## Which of the crystals of space group P3m1 that contain tellurium has the wanted band gap

Among 10 crystals of space group P3m1 that contain tellurium, we looked for one with a band gap of 1.186 eV, allowing 0.050 eV, and evaluated the candidates one by one with PBE in the unnamed plane-wave code.

Below, each candidate is shown with its known mean atomic mass.

| candidate | mean atomic mass (u) |
|---|---|
| CdHg2Te2Se | 141.3 |
| CdHg2Te3 | 149.4 |
| MgHgTeSe | 107.9 |
| Cd6TeSe4S | 95.8 |
| Mg2Cd2TeSe3 | 79.7 |
| Mg4Te3Se | 69.9 |
| Sn3Te2S | 107.2 |
| Hg6TeSe4S | 139.9 |
| MgZn2Te3 | 89.6 |
| Zn6TeSe4S | 72.3 |

In earlier results for crystals of space group P3m1 that contain tellurium, the band gap was mostly smaller where the mean atomic mass was higher. The search uses this as a guide.

1. For CdHg2Te2Se, the first candidate, the band gap is 0.000 eV.
2. As this falls short of the target, we moved to MgZn2Te3, a crystal with a lower mean atomic mass (89.6 u), which gives 1.220 eV.

The result falls within the tolerance, so this is the crystal the search was looking for.